**Finding the share of Ge replaced by Si at which NiGe (Pnma) reaches a set lattice parameter b**

For NiGe (Pnma), the share of Ge replaced by Si is sought that brings the lattice parameter b to 3.353 Å, within 0.006 Å, using PBE calculations in VASP. The accessible settings are limited to 0, 25, 50, 75 and 100 %.

Starting at 100 %, the value is 3.335 Å. Starting from an end of the range gave a value that was too low. All remaining settings lie on one side, and 50 % is next. The result is 3.405 Å. Since the target falls between the values at 50 % and 100 %, the run at 75 %, between them, comes next and gives 3.365 Å. The settings 75 % and 100 % are neighbours, and the target of 3.353 Å falls between their results. Neither is within tolerance. The best available is 75 %, with 3.365 Å. Interpolation between the two suggests about 85 %.